This work finds, by PBEsol calculations with VASP 6.6.1, the pressure for which the lattice parameter c of Zr2Al2O7 (C2/m) equals 5.194 Å to within 0.010 Å. We considered exclusively the values 0, 4, 8 and 12 GPa.

At 4 GPa, the initial calculation yields 5.094 Å. At this stage the result is too low. It is known that pressure usually shortens the lattice parameters. The search therefore moves to 0 GPa, which yields 5.200 Å. Since this matches the target of 5.194 Å within the tolerance, no further runs are needed. Exactly 5.194 Å corresponds, by interpolation, to roughly 0.23 GPa.